The task: find, among 8 crystals of space group R3m, a crystal whose minimum optical phonon frequency is 18.6 cm⁻¹ within 2.0 cm⁻¹. We run PET-OMat-S in UPET 0.3.1, one candidate at a time.

The table shows the bulk modulus of every candidate, taken from earlier calculations.

```json
[
  {"candidate": "BeCdSeS", "bulk modulus (GPa)": 56.93},
  {"candidate": "Mg7Te5Se2", "bulk modulus (GPa)": 36.24},
  {"candidate": "Ga5Bi2Sb3", "bulk modulus (GPa)": 38.20},
  {"candidate": "TiAl2Cu", "bulk modulus (GPa)": 101.18},
  {"candidate": "Y2Pd2SiTe", "bulk modulus (GPa)": 79.36},
  {"candidate": "In5As3P2", "bulk modulus (GPa)": 51.59},
  {"candidate": "MgZn2Cd2S5", "bulk modulus (GPa)": 57.91},
  {"candidate": "SrTiNi2Sb2", "bulk modulus (GPa)": 71.27}
]
```

For crystals of space group R3m, earlier results point to a pattern: when the bulk modulus is higher, the minimum optical phonon frequency is mostly higher as well. We choose candidates with that in mind. First up is TiAl2Cu, which gives 86.5 cm⁻¹. Too high, which points to a lower bulk modulus. In5As3P2, at 51.59 GPa, gives 33.3 cm⁻¹. Fit a straight line to the last two results and the target falls at a bulk modulus of roughly 37.89 GPa. We take Ga5Bi2Sb3, with 38.20 GPa, and get 25.2 cm⁻¹. That is too high, so the next pick has a lower bulk modulus: Mg7Te5Se2, at 36.24 GPa. It gives 19.9 cm⁻¹. That is close enough to 18.6 cm⁻¹. This crystal is the answer, and the search took four runs.